The task is to find the biaxial strain in the (0001) plane that gives BaPt5 (P6/mmm) a density of 15.59 g/cm³, to within 0.03 g/cm³. The density is calculated with r2SCAN in VASP. Only the settings -1.5, -0.75, 0, +0.75 and +1.5 % can be computed.

A first calculation at −1.5 % gives 16.15 g/cm³.

At this stage the value is too high. Because stretching a crystal usually lowers its density, the search moves to −0.75 %. The result is 16.01 g/cm³.

A linear estimate from the last two runs puts the target near +1.50 %. We run at +1.5 %, the closest available setting, and obtain 15.59 g/cm³.

With this result the target is met within the tolerance. In total the search took three runs.